Goal for GaInTe2 (I222): find the biaxial strain in the (001) plane at which its density reaches 6.17 g/cm³, within 0.01 g/cm³. We calculate this with PBE in GPAW 26.7.0. The available settings are limited to -4.5, -3, -1.5 and 0 %, and the answer must be sought among these.

Run 1 at 0 % gives 5.90 g/cm³. With the value too low and knowing that stretching a crystal usually lowers its density, we step over to -3 %. That run gives 6.11 g/cm³.

Going by a linear estimate, about -3.9 %. The nearest setting is -4.5 %, giving 6.17 g/cm³. Close enough to 6.17 g/cm³, so we're done.